Problem: find the biaxial strain in the (110) plane at which the density of SiC (zinc blende) reaches 3.143 g/cm³ within 0.004 g/cm³. The density is calculated with AM05 in VASP. Calculations are available only at the following settings: 0, +0.5, +1 and +1.5 %.

The first run, at 0 %, gives 3.222 g/cm³. The setting +1 % is chosen next, since the value so far is too high and stretching a crystal usually lowers its density. The calculation at +1 % gives 3.168 g/cm³. The linear estimate based on the last two runs is +1.46 %. At +1.5 %, the nearest setting available, the result is 3.141 g/cm³. With this result the target of 3.143 g/cm³ is reached within the tolerance, and the search stops.